We want the volume per atom of Pt3Te4 (R-3m) to come to 23.999 Å³, give or take 0.060 Å³, and we look for the pressure that does this. Each run is a MACE-MPA-0 calculation in MACE. Only 0, 0.5, 1 and 2 GPa can be chosen as settings for a run.

We start at 0 GPa and obtain 25.145 Å³. The value so far is too high. Since pressure lowers the volume per atom, the next run uses 0.5 GPa, which gives 24.811 Å³. Fitting a straight line through the last two results gives about 1.72 GPa. The next run is at 2 GPa, as close as we can get, and it gives 24.009 Å³. This matches the target of 23.999 Å³ within the tolerance, so the search stops after three runs.